### Finding the share of Sn replaced by Pb that gives CsSnI3 (cubic perovskite) a desired density

To find out which share of Sn replaced by Pb gives CsSnI3 (cubic perovskite) a density of 4.27 g/cm³, within 0.02 g/cm³, we carry out a series of BLYP+D3 calculations in SIESTA. Calculations are available only at the following settings: 0, 33.3, 66.7 and 100 %.

At 33.3 %, the first run gives 4.42 g/cm³. The value is too high, and the direction to move is not yet known, so a second run follows at 100 %. It yields 4.71 g/cm³. The result moved the wrong way, so the next run lies on the other side, at 0 %, and gives 4.27 g/cm³. This is close enough to 4.27 g/cm³ to end the search, which took three runs in total.